Target: a volume per atom of 22.651 Å³ for Be (hcp), within 0.700 Å³, set by share of Be replaced by Mg. Runs use PBEsol in Quantum ESPRESSO 7.5. Calculations are available only at 0, 12.5, 50, 75 and 100 %.

First run: 12.5 %, with 9.523 Å³. The value is too low. With only one run, the direction is unknown, so 0 % is tried next and gives 7.827 Å³. The change went the wrong way. At 50 %, on the other side, the result is 14.581 Å³. Moving further in the same direction, a run at 75 % gives 18.270 Å³. The last step fell short in the right direction, so 100 %, further on, comes next: 22.508 Å³. The result is within the tolerance, so the search stops here, after five runs.

The runs are given below in the sequence in which they were performed.

| share replaced (%) | volume per atom (Å³) |
|---|---|
| 12.5 | 9.523 |
| 0 | 7.827 |
| 50 | 14.581 |
| 75 | 18.270 |
| 100 | 22.508 |